Adjusting the pressure to reach a target lattice parameter a in La2AuSi3Ge3 (Amm2)

The question was at which pressure the lattice parameter a of La2AuSi3Ge3 (Amm2) comes to 4.24 Å, within 0.01 Å. I answered it by calculations with PET-MAD-S 1.6 in UPET. The calculations can only be carried out at 0, 1, 2 and 4 GPa, so the answer is limited to these settings.

The first run, at 0 GPa, gave 4.27 Å.

With the result too high, I relied on the fact that pressure usually shortens the lattice parameters. That points towards 1 GPa, which gave 4.24 Å. With this result the target is met within the tolerance, after two runs.